Goal for HfTi3O8 (C222): find the share of Ti replaced by Zr that gives a lattice parameter b of 9.86 Å, to within 0.04 Å. Runs are done in VASP at the PBEsol level. The available settings are 0, 33.3, 66.7 and 100 %, and no others can be run.

At 100 % the result is 10.61 Å. Too high on the first run, which already used an extreme setting. The remaining choices all lie on one side. Trying 66.7 %: 10.39 Å. Moving further in the same direction, to 33.3 %, gives 10.08 Å. On a linear estimate the target lies at about 10 %. The closest setting that can be run is 0 %: 9.84 Å. Close enough to 9.86 Å. Stopped after four runs.